**Finding the share of Mn replaced by Re that gives Mn3CdGe2 (P6/mmm) the wanted shear modulus**

For Mn3CdGe2 (P6/mmm), the shear modulus should come to 43.32 GPa, within 2.00 GPa, and the task is to find the share of Mn replaced by Re that does this. Calculations are made with r2SCAN in the unnamed code. For reference, the settings that can be run are 0, 33.3, 50, 83.3 and 100 %. Values in between cannot be computed directly.

I start at 33.3 %, which gives 56.13 GPa. The result lies above the target, and the direction is not yet known. A run at 0 % gives 43.56 GPa. With this result inside the tolerance, the search is complete after two runs.